We now use SIESTA 5.4.2 and PBE+D3 to find out at what share of Cd replaced by Zn the lattice parameter c of CdP2 (I4_122) comes to 4.46 Å, allowing a tolerance of 0.01 Å. Only the following settings are available for the runs: 0, 25, 50, 75 and 100 %.

The first run, at 0 %, gives 4.53 Å. Our first run sat at one end of the range of settings, and the value it gave was too high. The only way forward is towards the other end, so we try 50 % next and obtain 4.38 Å. Using a linear estimate based on the last two runs, the target should lie at about 23 %. We try 25 %, the nearest available setting, which gives 4.46 Å. That is close enough to the target of 4.46 Å, and we can stop.